The question here is at which pressure the band gap of N (Immm) reaches 8.945 eV, within 0.060 eV. We'll answer it with HSE06+D3 calculations in VASP 6.6.1. The runs are limited to 0, 1.5, 3 and 6 GPa, with nothing in between.

First try: 0 GPa, which gives 9.563 eV. Here the first run already used the outermost setting and landed too high. With only one side left to try, we take 3 GPa, and the result is 8.819 eV. With the target between the runs at 0 GPa and 3 GPa, 1.5 GPa is the natural next step. It gives 9.126 eV. At this point there's nothing left to try: 1.5 GPa and 3 GPa are neighbours, 8.945 eV lies between their results, and both are outside the tolerance. The nearer one is 3 GPa, giving 8.819 eV. A linear estimate places the target at about 2.4 GPa.